### Searching among crystals of the Cu3Au type for a wanted entropy at 298 K

The task is to find, among 12 crystals of the Cu3Au type, one whose entropy at 298 K is 36.3 J/(K·mol of atoms), within 0.7 J/(K·mol of atoms). Candidates are calculated one after another with PBEsol in VASP. Here are the candidates with their known mean atomic masses:

\begin{tabular}{lr}
\hline
candidate & mean atomic mass (u) \\
\hline
ScRh3 & 88.42 \\
ZrPt3 & 169.12 \\
YPt3 & 168.54 \\
Pd3Sn & 109.49 \\
Cu3Pd & 74.26 \\
CaPb3 & 165.42 \\
ZrHg3 & 173.25 \\
TiZn3 & 61.00 \\
VZn3 & 61.77 \\
CuPd3 & 95.70 \\
Ag3Pt & 129.67 \\
TiPd3 & 91.78 \\
\hline
\end{tabular}

Among crystals of the Cu3Au type, a higher mean atomic mass has mostly gone with a higher entropy at 298 K in earlier results, and this guides which candidate we try.

Candidate one: ScRh3. Result: 32.8 J/(K·mol of atoms). Because the result is too low, Pd3Sn is calculated next. Its mean atomic mass of 109.49 u is higher, and it yields 37.9 J/(K·mol of atoms). Following a straight line through the last two points, we look for a mean atomic mass near 102.88 u. That leads to CuPd3 (95.70 u), with a result of 34.4 J/(K·mol of atoms). The search ends here without a match. Going by the results so far and the rule that guided the search, the crystal we want should have a mean atomic mass between 95.70 u and 109.49 u, but none of the untried candidates falls in that range. The closest result came from Pd3Sn, at 37.9 J/(K·mol of atoms).